The aim was to find which of 10 films that contain platinum has a maximum atomic spin moment of 3.14 μB, within 0.05 μB. Candidates were calculated one after another using WC in FLEUR. The crystal structures had been relaxed beforehand with a different method, PBEsol.

The density of states near the Fermi level of each candidate is known from earlier calculations and is listed below.

| candidate | crystal structure | film | DOS within 0.2 eV of the Fermi level (states/eV per atom) |
|---|---|---|---|
| FeCoPt2(110) | – | 8 Å, Co at the surface | 1.08 |
| FePt(110) | P4/mmm | 5.7 Å | 1.02 |
| CoPt(110) | – | 11 Å, Pt at the surface | 1.26 |
| AlCo3Pt2(110) | – | 11 Å, Al at the surface | 1.31 |
| Co3PdPt2(110) | – | 11 Å, Pd at the surface | 1.28 |
| Co3Pt2Si(110) | – | 11 Å, Si at the surface | 1.22 |
| Ni5Pd3Pt2(110) | – | 9 Å, Pt at the surface | 1.63 |
| Fe3Pt(111) | Cu3Au type | 4.2 Å | 1.26 |
| FeNiPt2(110) | – | 8 Å, Ni at the surface | 0.86 |
| Co4Pt2Rh3(001) | – | 12 Å, Pt at the surface | 1.47 |

The search is guided by a trend seen in earlier results for films that contain platinum. In these, a higher density of states near the Fermi level is mostly accompanied by a smaller maximum atomic spin moment.

We started with Co4Pt2Rh3(001), which gave 1.77 μB.

To raise the result, the next candidate needed a lower density of states near the Fermi level. FeCoPt2(110), with 1.08 states/eV per atom, gave 2.95 μB.

A straight line through the last two results puts the target at a density of states near the Fermi level of about 1.02 states/eV per atom. Of the remaining candidates, FePt(110) comes nearest, at 1.02 states/eV per atom, and it gave 3.12 μB.

It is therefore the crystal that was looked for. The search required three runs.